### Searching among crystals of space group P4mm for a target formation energy

We have 15 crystals of space group P4mm and want one with a formation energy of -0.340 eV/atom, give or take 0.060 eV/atom. The formation energy is calculated with rev-vdW-DF2, using VASP, for one crystal at a time. For each candidate, the mean nearest-neighbour distance is known from previous calculations. We list these values first.

```
candidate   mean nearest-neighbour distance (Å)
Zn2GePbO4                                 2.068
Zn2GeSn3O6                                2.113
CdGeO2                                    2.118
Cr2SeS                                    2.331
InAuO2                                    2.213
V2TeI2O                                   2.518
CdPbSe2                                   2.795
Hf3Nb3CN5                                 2.214
YAuO2                                     2.299
ZnGeSn2O4                                 2.112
Sn2TeSe                                   3.056
Fe2SeI2O                                  2.414
PbSnS2                                    2.778
Cd2PCl                                    2.644
CuAgSn2                                   2.818
```

The search is guided by a trend seen in earlier results for crystals of space group P4mm, where a larger mean nearest-neighbour distance mostly goes with a higher formation energy.

1. The first candidate is ZnGeSn2O4, and its formation energy comes out as -1.286 eV/atom.
2. The result is below the target, so the next candidate should have a larger mean nearest-neighbour distance. We take Cd2PCl, whose mean nearest-neighbour distance is 2.644 Å, and get -0.345 eV/atom.

This result agrees with -0.340 eV/atom within the tolerance, and the search ends with this crystal after two runs.